## Finding the biaxial strain in the (100) plane that gives NbPd3 (I4/mmm) a target volume per atom

The task is to find the biaxial strain in the (100) plane at which NbPd3 (I4/mmm) has a volume per atom of 15.674 Å³, to within 0.020 Å³. The calculations use PBE in VASP. Only -1.6, -0.8, 0, +0.8 and +1.6 % can be chosen as settings for a run.

At 0 %, the starting point, the result is 15.577 Å³. At this point the value is too low. Recall that stretching a crystal usually gives it more volume. Following this, we move to +1.6 %, which gives 15.762 Å³. The linear estimate from the two latest results is about +0.84 %. The closest setting to that is +0.8 %, which gives 15.671 Å³. This is close enough to 15.674 Å³, so the search is complete after three runs.